# Searching among crystals that contain nitrogen for a given minimum direct gap

I wanted to find out which of 9 crystals that contain nitrogen had a minimum direct gap of 3.1 eV, within 0.1 eV. The candidates were calculated one at a time with optB88-vdW in CP2K. For the geometry, structures that had previously been relaxed with r2SCAN were used.

Before the search began, the mean atomic mass of each candidate was known. It is given below.

```
candidate  structure  mean atomic mass (u)
Si4GeSnN8         Pm                    30
Ge2SiN4       P2_1/m                    33
GaIn4BN6          Cm                    52
AlGaIn4N6         Cm                    53
TaN           I4_1md                    97
Ge2SiN4           Cc                    33
ScGaIn4N6         Cm                    55
NaCNO            R3m                    16
Ga5AsP3N        Imm2                    53
```

Since earlier results for crystals that contain nitrogen mostly paired a higher mean atomic mass with a smaller minimum direct gap, this was used to decide which candidate to try. The first calculation was for AlGaIn4N6, and the result was 0.6 eV. This was too low, so a crystal with a lower mean atomic mass was chosen next: NaCNO, whose mean atomic mass was 16 u. It gave 4.6 eV. From a straight line through the last two results, the target corresponded to a mean atomic mass of about 30 u. Among the candidates left, Si4GeSnN8 was nearest at 30 u. Its result was 3.1 eV. This crystal was therefore the one sought, found after three runs.